Finding a crystal with a given minimum direct gap among crystals of space group Cm

Below, 9 crystals of space group Cm are examined one at a time until one has a minimum direct gap within 0.040 eV of 0.309 eV. Each minimum direct gap is calculated with optB88-vdW in SIESTA 5.4.2.

The volume per atom of each candidate is known from earlier calculations and is listed below.

```
candidate    volume per atom (Å³)
B6AsP5                     12.480
AlGaIn2O6                  12.195
Ge7SnSe8                   26.182
Ge7SnTe8                   30.286
GeBiSbTe4                  33.064
AlIn3N4                    14.809
Al4PN3                     13.037
Ti3GeO8                    12.023
Li2HgSnSe3S                26.163
```

Among crystals of space group Cm, a larger volume per atom has mostly gone with a smaller minimum direct gap in earlier results. We use this to pick the next candidate.

For the first candidate, Al4PN3, the minimum direct gap comes out as 0.477 eV.

The value is too high, which points to a larger volume per atom. The next choice, Li2HgSnSe3S at 26.163 Å³, yields 0.838 eV.

Li2HgSnSe3S moves the result away from the target, against what its volume per atom would suggest. The search continues with this in mind. Since the result exceeds the target, the next choice is GeBiSbTe4, whose volume per atom of 33.064 Å³ is larger. It yields 0.323 eV.

This crystal meets the target of 0.309 eV, and the search stops after three runs.